At which shear strain between [1-100] and [11-20] does the mean nearest-neighbour distance of ZnGeO3 (R3c) reach 1.9020 Å, within 0.0004 Å? Calculations with PBEsol in GPAW answer this. The available runs use 0, +1.8, +3.6 and +5.4 %, and nothing lies in between.

A first run at 0 % returns 1.9048 Å. The search starts at the end of the available range, but the value there is too high. As a result, every remaining candidate lies on one side, and +3.6 % comes next. It yields 1.8990 Å. A linear estimate gives about +1.7 %. Since +1.8 % is the nearest available setting, we run it and get 1.9019 Å. This lies within the tolerance, so the search stops after three runs.